Density of Y2Ti2S3O3 (P-4m2) as a function of pressure

For Y2Ti2S3O3 (P-4m2), we look for the pressure at which the density equals 4.48 g/cm³ within a tolerance of 0.01 g/cm³. The answer is found by running PBEsol calculations in Quantum ESPRESSO 7.5 at several settings. The settings available for runs are 0, 2.5, 5 and 7.5 GPa, and each run uses exactly one of them.

At 0 GPa, the starting point, the calculation yields 4.19 g/cm³. The result up to here was too low. Given that pressure raises the density, the appropriate next setting was 5 GPa, and it gave 4.39 g/cm³. Drawing a straight line through the two most recent results puts the target at about 7.3 GPa. The closest setting that can be used is 7.5 GPa, which gives 4.48 g/cm³. As this lies within the tolerance of the target, the search ended at this point.